At which biaxial strain in the (0001) plane does the volume per atom of HfSe2 (CdI2 type) reach 25.75 Å³, within 0.04 Å³? I answer this with r2SCAN+rVV10 calculations in VASP 6.6.1. The available settings are -0.75, 0, +0.75 and +1.5 %. I cannot run the calculation at any other value.

The run at 0 % comes first and gives 25.20 Å³. The value so far is too low. Since stretching a crystal usually gives it more volume, I moved to +0.75 %, which gave 25.48 Å³. The straight line through the last two results crosses the target at about +1.47 %. At the nearest setting, +1.5 %, I get 25.77 Å³. The search is complete after three runs, as the result falls within the tolerance.